YN (rock salt): biaxial strain in the (111) plane required for a given mean nearest-neighbour distance

Calculations with revTPSS in VASP are used to find the biaxial strain in the (111) plane at which the mean nearest-neighbour distance of YN (rock salt) equals 2.4387 Å to within 0.0010 Å. Runs can only be made at the following settings: -1.5, -1, -0.5 and 0 %.

Run 1 at 0 %: 2.4476 Å.

Status: the value is too high. It is known that stretching a crystal usually moves its atoms apart. Setting −0.5 % lies on the side this indicates, and its result is 2.4414 Å.

The change was in the right direction but too small, so −1 % is run next and gives 2.4353 Å.

The search stops here without a result inside the tolerance. The target, 2.4387 Å, falls between the values from the neighbouring settings −1 % and −0.5 %. Setting −0.5 % gives the closest value, 2.4414 Å. By linear interpolation, the target would be reached at about −0.72 %.